Among 12 crystals of space group Cmmm, I looked for one with a Young's modulus of 165.76 GPa, within 10.00 GPa, calculating one at a time with MACE-MPA-0 in MACE 0.3.16.

For each candidate, the volume per atom is known from previous calculations:

| candidate | volume per atom (Å³) |
|---|---|
| LaWO4 | 15.039 |
| Ca3ZnO4 | 13.132 |
| TiTa5C6 | 11.002 |
| LaGa2Pd | 21.704 |
| GeTeO4 | 12.258 |
| Co3Cu | 11.174 |
| CaPt3O6 | 12.291 |
| Ti2TaCrC4 | 9.897 |
| ZrSiO4 | 10.550 |
| Co2NiPt | 12.385 |
| LaCo4Ni | 14.581 |
| TaNb2P3 | 15.855 |

Earlier results for crystals of space group Cmmm show that those with a larger volume per atom mostly have a lower Young's modulus, so I used that to guide the choice.

Starting with Ca3ZnO4, I got a Young's modulus of 126.58 GPa.

Since the result was too low, I moved to a crystal with a smaller volume per atom, GeTeO4 (12.258 Å³), and got 160.58 GPa.

This one fits, and the search ended after two runs.